**Setting pressure to obtain a target volume per atom for ScInCdO4 (R3m)**

The aim was to find the pressure at which the volume per atom of ScInCdO4 (R3m) reached 13.00 Å³, within 0.04 Å³. Calculations with LDA in the unnamed plane-wave code were used to answer this. Only the settings 0, 2.5, 5, 7.5 and 10 GPa were available for the runs.

Starting at 0 GPa, the calculated value was 13.20 Å³. The run left the value too high. As pressure lowers the volume per atom, the setting was moved to 2.5 GPa, and the result was 13.00 Å³. The tolerance was met at this point, and the search ended.